This entry determines, by calculations with PET-OMat-S in UPET, the strain along [0001] under uniaxial stress that brings the mean nearest-neighbour distance of Si7Ge (R3m) to 2.372 Å within 0.002 Å. Only the settings -3, -1.5, 0, +1.5 and +3 % may be used for the runs.

A first run at +3 % gives 2.388 Å.

Given that stretching a crystal usually moves its atoms apart, a value that is too high points towards +1.5 %. The run at that setting gives 2.382 Å.

From the last two runs, a linear estimate puts the target at about −1.0 %. At −1.5 %, the nearest setting to this, the result is 2.355 Å.

The straight line through the two most recent results meets the target at about +0.4 %. The nearest possible setting is 0 %, and it gives 2.371 Å.

The result meets the target within the tolerance, and the search stops here, after four runs.

Table of runs, in order of execution:

| strain (%) | mean nearest-neighbour distance (Å) |
|---|---|
| 3 | 2.388 |
| 1.5 | 2.382 |
| −1.5 | 2.355 |
| 0 | 2.371 |